# Searching crystals of space group R3m that contain sulfur for a given band gap

Aim: among 16 crystals of space group R3m that contain sulfur, find one with a band gap of 1.65 eV, within 0.10 eV. Candidates are calculated one by one with revTPSS in VASP. Relaxation of the structures was done first, with PBEsol.

Each candidate's mean atomic mass is known beforehand. The values are as follows.

```
candidate    mean atomic mass (u)
Ge2TeS                         76
BaMgSO                         52
Zn2Hg3Se2S3                    99
CdHgS2                         94
ZnCd3SeS3                      72
MgZn4S5                        45
Zn2TeS                         73
BiSbTe2S                      124
Zn3Cd2S5                       58
Pb5Te2Se2S                    148
CaMgSO                         28
InSbTe2S                      105
Cd5Se2S3                       82
CrAgS2                         56
MgZn3S4                        44
LaInTeS                       103
```

Earlier results for crystals of space group R3m that contain sulfur show that those with a higher mean atomic mass mostly have a smaller band gap. This guides the choice here, though the rule is drawn from crystals of space group R3m that contain sulfur only.

Starting with CdHgS2, the result is 0.31 eV.

The result falls short. Choosing a lower mean atomic mass leads to MgZn4S5 (45 u), which gives 2.45 eV.

Joining the last two points with a straight line gives a mean atomic mass near 63 u. Zn3Cd2S5, with 58 u, is nearest among the rest and gives 1.61 eV.

This crystal is the one sought. The search is complete after three runs.